This entry looks for the strain along [100] under uniaxial stress at which HfTi2CN2 (Imm2) has a density of 8.266 g/cm³, within 0.004 g/cm³. The runs use PET-MAD-S 1.6 in UPET 0.3.1. Only -1, -0.5, 0, +0.5 and +1 % can be used as settings.

The first run, at 0 %, gives 8.243 g/cm³.

The value so far is too low. It is known that stretching a crystal usually lowers its density. The next setting is therefore -0.5 %. It gives 8.265 g/cm³.

The result meets the target within the tolerance. No further runs are needed.